### Choosing the strain along [11-20] under uniaxial stress that gives MgCdS2 (P3m1) a target maximum zone-centre phonon frequency without LO shift

The strain along [11-20] under uniaxial stress is varied until the maximum zone-centre phonon frequency without LO shift of MgCdS2 (P3m1) lies within 0.5 cm⁻¹ of 331.6 cm⁻¹. The maximum zone-centre phonon frequency without LO shift is obtained with PBEsol in VASP 6.6.1. Only the settings -3, -2, -1 and 0 % are available for calculation.

Run 1 is at 0 % and gives 328.4 cm⁻¹. A value that is too low at the end of the range leaves only one direction open. This was the case for the first run. The next run used -2 %. The calculation gave 334.7 cm⁻¹. A linear estimate gives about -1.0 %. The nearest setting that can be used is -1 %. It gives 331.4 cm⁻¹. The target is met within the tolerance. The search ends with this run.

Every run described above appears in the table below, listed in the order it was made.

| strain (%) | max. phonon at Γ, no LO shift (cm⁻¹) |
|---|---|
| 0 | 328.4 |
| -2 | 334.7 |
| -1 | 331.4 |